Among 10 crystals that contain gallium, a crystal is sought whose volume per atom is 22.864 Å³, to within 0.500 Å³. For this purpose the volume per atom is calculated candidate by candidate with PET-MAD-S 1.6 using UPET. The following table gives the mean atomic mass of the candidates, which is available before any calculation is made.

| candidate | structure | mean atomic mass (u) |
|---|---|---|
| Ga3AlN4 | R-3m | 36.52 |
| GaIn4As2P3 | R3m | 77.18 |
| YGa5Co | P4/mmm | 70.92 |
| Al3GaSbAs3 | R3m | 62.15 |
| Na2AlGaF8 | Amm2 | 24.56 |
| AlGaIn3As2P3 | Cm | 68.39 |
| AlGaCu2S4 | I-4 | 44.00 |
| AgGaS2 | Amm2 | 60.43 |
| Al5Ga2InAs6P2 | Pm | 56.29 |
| Ga2SbCl | R-3m | 74.16 |

In earlier results for crystals that contain gallium, the volume per atom mostly rises with the mean atomic mass, a higher mean atomic mass going with a larger volume per atom. This trend guides the selection.

For the first candidate, Al3GaSbAs3, the calculation gives 24.459 Å³. This result is too high, so a crystal with a lower mean atomic mass is taken next: Al5Ga2InAs6P2, with a mean atomic mass of 56.29 u. It gives 22.886 Å³. The target of 22.864 Å³ is met within the tolerance, and the search among the crystals ends here.